The question is this. At which pressure does the Fermi velocity of TaRu2W (Pmmm) reach 4.57 ×10⁵ m/s, within 0.02 ×10⁵ m/s? Calculations with PBEsol in GPAW will answer it. Runs are possible at 0, 5, 10, 15 and 20 GPa, and at no other setting.

At 0 GPa, the starting point, the value is 4.25 ×10⁵ m/s. The value from the first run is too low. That run used the outermost setting, so nothing lies further in that direction. We therefore turn to 10 GPa, and obtain 4.42 ×10⁵ m/s. A straight line through the two latest results suggests about 18.8 GPa. Since 20 GPa is the nearest setting, we run there. It gives 4.61 ×10⁵ m/s. The results at 10 GPa and 20 GPa bracket the target. We choose 15 GPa, which lies between them. The value is 4.51 ×10⁵ m/s. Neither 15 GPa nor 20 GPa gives a result within the tolerance, although the target of 4.57 ×10⁵ m/s lies between them. No other setting lies in between. The closest result is 4.61 ×10⁵ m/s, from 20 GPa. A straight line between the two points meets the target near 18.0 GPa.